The task is to find which of 13 crystals that contain hafnium has a formation energy of -0.40 eV/atom, within 0.10 eV/atom. For this, the formation energy of one candidate after another is calculated with PBE, using SIESTA.

Before the search is started, the mean atomic mass is known for every candidate, as shown below.

| candidate | structure | mean atomic mass (u) |
|---|---|---|
| SrHfZn2 | P4/mmm | 99 |
| Li2HfWO6 | R3 | 47 |
| ZrHfTa2Si4 | Pm | 93 |
| HfMoS4 | Cmmm | 67 |
| Hf2ZnGeP4 | I-4 | 77 |
| CaHfPd4P4 | C2/m | 77 |
| Sr2HfSnO6 | P4/m | 57 |
| Hf6SiSnO16 | C2/m | 61 |
| HfNbN2 | P-6 | 75 |
| HfTaNb4N6 | P3m1 | 68 |
| MgHfO3 | C2/m | 50 |
| ZrHfN | Pmn2_1 | 95 |
| Hf3Ni4 | R-3 | 110 |

The choice of candidates can be guided by earlier results for crystals that contain hafnium. In those, the formation energy was mostly higher when the mean atomic mass was higher. The first candidate is CaHfPd4P4, for which a formation energy of -0.74 eV/atom is obtained. This result is too low, so a crystal with a higher mean atomic mass is chosen next: ZrHfTa2Si4, whose mean atomic mass is 93 u. It gives -0.65 eV/atom. A higher mean atomic mass should bring the value up, so ZrHfN is chosen, with 95 u. Its result is -1.37 eV/atom. With ZrHfN, the search has moved away from the target, contrary to the rule of thumb. Mean atomic mass is thus only a rough guide, and further candidates are tried. A higher mean atomic mass should bring the value up, so Hf3Ni4 is chosen, with 110 u. Its result is -0.47 eV/atom. The target, -0.40 eV/atom, is met within the tolerance, so the search ends with this crystal after four runs.